The aim is to find the biaxial strain in the (0001) plane at which the band gap of ZnTe (P6_3mc) reaches 1.117 eV, within 0.010 eV. Calculations with PBEsol+D3(BJ) in PySCF 2.15.1 are used to answer this. The crystal structures were relaxed beforehand with a different method, r2SCAN. Calculations are available only at the settings -1, 0, +1 and +2 %.

The search begins at 0 %, where the result is 1.176 eV.

The first result exceeds the target. To learn which way the value changes, a second run is made at +2 %, and it yields 0.990 eV.

From the last two runs, a linear estimate puts the target at roughly +0.6 %. At +1 %, the nearest setting available, the result is 1.116 eV.

This meets the target of 1.117 eV within the tolerance, and the search concludes after three runs.